# Biaxial strain in the (0001) plane and the volume per atom of WMoB4 (P-3m1)

This section determines the biaxial strain in the (0001) plane at which the volume per atom of WMoB4 (P-3m1) reaches 9.43 Å³, within 0.02 Å³, using MACE-MPA-0 calculations in MACE. Runs can be carried out at -1.2, 0, +1.2 and +2.4 %, and at no other setting.

The first run, at 0 %, gives 9.30 Å³. Physical reasoning fixes the next step. The present value is too low, and stretching a crystal usually gives it more volume, so the search continues with +2.4 %, giving 9.59 Å³. By a linear estimate through the last two points, the target lies at about +1.1 %. The next run therefore uses +1.2 % and gives 9.44 Å³. The result therefore matches the target of 9.43 Å³ within the tolerance, and no further runs are needed.